Calculations with r2SCAN, performed in the unnamed code, were used to establish at which pressure the density of LiCuCl2 (R-3m) came to 3.72 g/cm³ within a tolerance of 0.03 g/cm³. Only the settings 0, 3, 6, 9 and 12 GPa were accessible to the calculations.

The first run, at 0 GPa, gave 3.53 g/cm³. The current value was too low, and because pressure raises the density, the search turned to the side this implied. At 6 GPa the result was 3.90 g/cm³.

The last two results, joined by a straight line, pointed to roughly 3.1 GPa. Since 3 GPa was the nearest available setting, the run was made there, giving 3.73 g/cm³. The value was within the tolerance, so the search concluded after three runs.

Every run mentioned above appears in the following table, arranged in the order of execution.

| pressure (GPa) | density (g/cm³) |
|---|---|
| 0 | 3.53 |
| 6 | 3.90 |
| 3 | 3.73 |